We searched among 14 crystals that contain tin for one with an effective electron mass of 0.176 mₑ, within 0.020 mₑ, calculating the effective electron mass with PBEsol in GPAW for one candidate at a time.

The table below lists the minimum direct gap of each candidate, as known from earlier calculations.

<table>
<tr><th>candidate</th><th>structure</th><th>minimum direct gap (eV)</th></tr>
<tr><td>BaTi2SnO6</td><td>Amm2</td><td>1.91</td></tr>
<tr><td>Na2CdSnSe3S</td><td>Cm</td><td>0.97</td></tr>
<tr><td>ZrHf2SnO8</td><td>P-4m2</td><td>2.62</td></tr>
<tr><td>Si2GeSnO8</td><td>P3</td><td>3.44</td></tr>
<tr><td>Li2WSnS6</td><td>R3</td><td>0.56</td></tr>
<tr><td>Ba3HfSn2O9</td><td>P4/mmm</td><td>1.86</td></tr>
<tr><td>SiGe4SnN8</td><td>Pm</td><td>1.88</td></tr>
<tr><td>Cs2SnPbBr6</td><td>Fm-3m</td><td>0.75</td></tr>
<tr><td>TiSnPb2O6</td><td>I4/m</td><td>2.26</td></tr>
<tr><td>Cs2Sn2BrCl5</td><td>Cmmm</td><td>0.43</td></tr>
<tr><td>Sr2HfSnO6</td><td>I4/m</td><td>4.20</td></tr>
<tr><td>ZrSnS4</td><td>I-4</td><td>1.50</td></tr>
<tr><td>Cs4SnS4</td><td>P-43m</td><td>2.32</td></tr>
<tr><td>Si2GeSnO8</td><td>Cmm2</td><td>2.38</td></tr>
</table>

Earlier results for crystals that contain tin link a larger minimum direct gap to a larger effective electron mass in most cases, and this tendency served as a guide in choosing among them.

The initial calculation, for Si2GeSnO8 (Cmm2), gives 0.304 mₑ.

This is above the target, so we turned to a crystal with a smaller minimum direct gap, namely Ba3HfSn2O9 (1.86 eV), which gives 0.253 mₑ.

A straight line through the last two results puts the target at a minimum direct gap of about 1.07 eV. Of those left, Na2CdSnSe3S comes nearest (0.97 eV), and it gives 0.186 mₑ.

This candidate is accordingly the crystal in question, which brought the search to an end.